Goal: a mean nearest-neighbour distance of 1.7310 Å (within 0.0300 Å) for Al5InN6 (Cm), reached by changing the share of Al replaced by B. Calculations were done with MACE-MPA-0 in MACE. Runs were only possible at 0, 20, 60, 80 and 100 %.

The first run, at 0 %, gave 1.9158 Å. After the first run at the end of the range gave too high a value, the only settings left were on one side of it. We ran 60 % next. The result was 1.6808 Å. Since the target fell between the values at 0 % and 60 %, we tried 20 %, which lies between them, and got 1.8159 Å. No setting met the target. 20 % and 60 % are neighbours among the available settings and their results bracket 1.7310 Å, but neither was within the tolerance. The closest was 60 %, with 1.6808 Å. A straight line between the two results reaches the target at about 45 %.